We want the pressure at which MnCdO2 (R-3m) has a volume per atom of 12.01 Å³. A tolerance of 0.05 Å³ is allowed. The runs use PBE in CP2K. The setting is limited to a fixed set. It can take 0, 5, 10 and 15 GPa, and nothing in between.

The first run is at 15 GPa. It gives 11.39 Å³. The current result is too low. We know that pressure lowers the volume per atom. So we move to 5 GPa. The result there is 12.03 Å³. This is within the tolerance. The search ends after two runs. An exact value of 12.01 Å³ would need about 5.31 GPa, by interpolation between the runs.